The electron affinity of films that contain phosphorus and a search for a set value

Goal: an electron affinity of 4.83 eV, within 0.10 eV, among 11 films that contain phosphorus. Candidates are calculated singly with r2SCAN in VASP.

The band gap of every candidate is already known from earlier calculations. The table lists these values.

| candidate | crystal structure | film | band gap (eV) |
|---|---|---|---|
| Ca2PI(11-20) | R-3m | 8.6 Å | 1.9 |
| Al5SbAs3P(11-20) | R3m | 8.1 Å | 1.2 |
| Al2In3As3P2(010) | Cm | 4.1 Å | 2.1 |
| Ga3In2As4P(11-20) | R3m | 6.1 Å | 0.7 |
| Al2SbP(11-20) | P3m1 | 6.1 Å | 0.8 |
| AlInP2(100) | Pmn2_1 | 6.0 Å | 1.5 |
| Ga2AsP(11-20) | R3m | 5.9 Å | 0.6 |
| Al3SbPN(010) | Cm | 3.6 Å | 2.2 |
| BaZn2P2(100) | I4/mmm | 4.0 Å | 1.6 |
| In4AsP3(010) | Cm | 10.5 Å | 1.5 |
| In4CdP4Se(11-20) | R3m | 4.2 Å | 2.1 |

Among films that contain phosphorus, a larger band gap mostly goes with a smaller electron affinity, as earlier results show. The search uses this to pick candidates.

We start with In4CdP4Se(11-20) and obtain 3.53 eV. The value falls short of the target. A crystal with a smaller band gap is next, Al5SbAs3P(11-20) with 1.2 eV, and it gives 4.16 eV. The result is too low. With a smaller band gap of 0.7 eV, Ga3In2As4P(11-20) is next and gives 4.60 eV. Below the target: the next choice is Ga2AsP(11-20), with a smaller band gap of 0.6 eV, giving 4.86 eV. After four runs, Ga2AsP(11-20) gives 4.86 eV and meets the target.